For AlB2PN2 (P3m1), the mean nearest-neighbour distance depends on the biaxial strain in the (0001) plane. We look for the setting that gives 1.6466 Å, within 0.0005 Å, using r2SCAN in VASP 6.6.1. Not every setting can be computed. The runs are limited to -3, -2, -1 and 0 %.

At 0 %, the starting point, the value comes out as 1.6542 Å. Here the result is too high. Since stretching a crystal usually moves its atoms apart, we can tell where to look rather than guess. The next run uses −1 %, and it yields 1.6510 Å. A straight line through the last two runs reaches the target at about −2.4 %. The nearest available setting is −2 %, which gives 1.6469 Å. That value is near enough to the target, so we stop after three runs.